For HfC (rock salt), I want the share of Hf replaced by Zr that puts the mean nearest-neighbour distance at 2.319 Å, within 0.002 Å. The runs use PBE+rVV10L in VASP. I could only run the calculations at 0, 25, 50, 75 and 100 %.

The run at 25 % comes first and gives 2.327 Å.

Too high so far. Since a single run does not fix the direction, I run at 0 % as well and get 2.319 Å. That is close enough to the target of 2.319 Å, and the search ends here.